**Finding the strain along [100] under uniaxial stress that gives La2Co3 (Cmce) a chosen maximum atomic spin moment**

Goal: a maximum atomic spin moment of 1.609 μB for La2Co3 (Cmce), within 0.004 μB, by choosing the strain along [100] under uniaxial stress. Method: r2SCAN, run in Quantum ESPRESSO. Structure relaxation was done separately, with PBE. Only the settings 0, +1, +2 and +3 % are open to us.

We begin at +2 %. The result is 1.639 μB. We are above the target. To learn the direction, a second run is needed. At +3 % it gives 1.665 μB. A straight line through the last two runs reaches the target at about +0.8 %. The nearest available setting is +1 %. It gives 1.610 μB. This falls within the tolerance. No further runs are needed.

The table lists every run described above, in the order in which it was made.

```
strain (%)  max. spin moment of an atom (μB)
2                                      1.639
3                                      1.665
1                                      1.610
```